We look for the biaxial strain in the (001) plane that brings the density of CoCu3 (Pmmm) to 8.59 g/cm³ (tolerance 0.02 g/cm³), calculating with SevenNet-l3i5 in SevenNet. The calculations can be run at 0, +1, +2 and +3 % and at no other settings.

The search begins at 0 %, with a result of 8.93 g/cm³. Stretching a crystal usually lowers its density. With the value so far too high, the search continues at +1 %, which yields 8.83 g/cm³. The last two runs, joined by a straight line, point to about +3.4 %. The closest setting we can use is +3 %, giving 8.60 g/cm³. With 8.60 g/cm³ at +3 %, the target of 8.59 g/cm³ is reached after three runs.

The runs discussed on this page are summarised in the table below, in the order they were made.

| strain (%) | density (g/cm³) |
|---|---|
| 0 | 8.93 |
| 1 | 8.83 |
| 3 | 8.60 |